The elastic constant C11 of 10 crystals of the Cu3Au type is not yet known. One with 240.92 GPa, within 10.00 GPa, is wanted. They are calculated one at a time with MACE-MPA-0 in MACE.

The table below gives the volume per atom of each candidate, taken from earlier calculations.

\begin{tabular}{lr}
\hline
candidate & volume per atom (Å³) \\
\hline
Zr3Al & 20.99 \\
MgPb3 & 29.32 \\
TaFe3 & 12.60 \\
TaRu3 & 15.04 \\
VRh3 & 13.93 \\
InPt3 & 16.68 \\
Ni3Sn & 12.89 \\
Ni3Si & 10.77 \\
YIn3 & 25.13 \\
SrSn3 & 28.99 \\
\hline
\end{tabular}

In crystals of the Cu3Au type, volume per atom and elastic constant C11 mostly move in opposite directions, according to earlier results. So a larger volume per atom points to a lower elastic constant C11. This guides the choice.

The first calculation, for VRh3, gives 410.77 GPa.

That is too high. The next candidate has a larger volume per atom. It is YIn3, at 25.13 Å³, and it gives 88.90 GPa.

A straight line through the last two results reaches the target at a volume per atom near 19.84 Å³. The closest candidate still left is Zr3Al (20.99 Å³), which gives 144.62 GPa.

That is too low. The next candidate has a smaller volume per atom. It is TaRu3, at 15.04 Å³, and it gives 366.80 GPa.

A straight line through the last two results puts the target at a volume per atom of about 18.41 Å³. Of the candidates left, InPt3 is closest, at 16.68 Å³. It gives 243.35 GPa.

This crystal meets the target of 240.92 GPa. The search stops here.